# Locating the share of W replaced by V that yields a desired maximum gap near the Fermi level for WS2 (R3m)

This section locates the share of W replaced by V at which the calculated maximum gap near the Fermi level of WS2 (R3m) equals 0.75 eV, within 0.01 eV. All runs use LDA in Quantum ESPRESSO. The crystal structures were relaxed beforehand with PBE+D3(BJ). Calculations are available only at 0, 8.33, 14.29 and 25 %.

At 8.33 %, the initial calculation yields 0.77 eV.

Too high, but a single point leaves the direction open, so a second run follows at 25 %. It yields 0.65 eV.

The target lies between the results at 8.33 % and 25 %, so 14.29 % is next. It gives 0.72 eV.

The search ends without a matching setting. Adjacent settings 8.33 % and 14.29 % bracket the target of 0.75 eV, yet both miss the tolerance. The nearer result belongs to 8.33 % (0.77 eV), and interpolation gives an estimate of about 10.7 %.

Below, the runs appear in the order in which they were made.

```
share replaced (%)	max. gap near the Fermi level (eV)
8.33	0.77
25	0.65
14.29	0.72
```